### Selection of a crystal by ionisation energy among films with (001) faces

Among 11 films with (001) faces, one with an ionisation energy of 5.1 eV (tolerance 0.1 eV) is sought. Each candidate is calculated in turn at the r2SCAN level in VASP.

Values of band gap for each candidate, from earlier calculations, are listed below.

| candidate | crystal structure | film | band gap (eV) |
|---|---|---|---|
| BaTeO3(001) | P2_1/m | 13.5 Å | 3.0 |
| SiGeO4(001) | P2_1/c | 9.4 Å | 3.3 |
| LiH(001) | rock salt | 4.0 Å | 2.8 |
| BeO(001) | P4_2/mnm | 5.4 Å | 6.1 |
| AlGaS3(001) | C2/m | 13.5 Å | 1.9 |
| BaO2(001) | I4/mmm | 13.5 Å | 2.8 |
| InAlN2(001) | – | 8 Å, In at the surface | 0.3 |
| PbSe(001) | rock salt | 12.4 Å | 1.4 |
| YNbO4(001) | P2/c | 5.3 Å | 4.6 |
| Al2Ga2GeO8(001) | C2/m | 22.9 Å | 2.2 |
| CsReO4(001) | I4_1/amd | 7.3 Å | 4.7 |

In earlier results for films with (001) faces, band gap and ionisation energy mostly increase together. Candidates are chosen accordingly. CsReO4(001) is calculated first and gives 7.6 eV. Above target. Next is Al2Ga2GeO8(001), with a smaller band gap (2.2 eV). Result: 7.0 eV. The result exceeds the target. The next candidate has a smaller band gap: InAlN2(001) (0.3 eV), which gives 1.8 eV. A straight line through the last two results puts the target at a band gap of about 1.5 eV. Of the remaining candidates, PbSe(001) comes nearest (1.4 eV), and it gives 4.6 eV. From a straight line through the two most recent results, the target lies at a band gap of about 1.6 eV. The next run is therefore AlGaS3(001) (band gap 1.9 eV), giving 6.8 eV. The search terminates here, after five runs, with no crystal found. The current results, read against the search rule, indicate a band gap between 1.4 eV and 1.9 eV for the wanted crystal. No remaining candidate has a band gap within these limits. The closest computed value was 4.6 eV, for PbSe(001).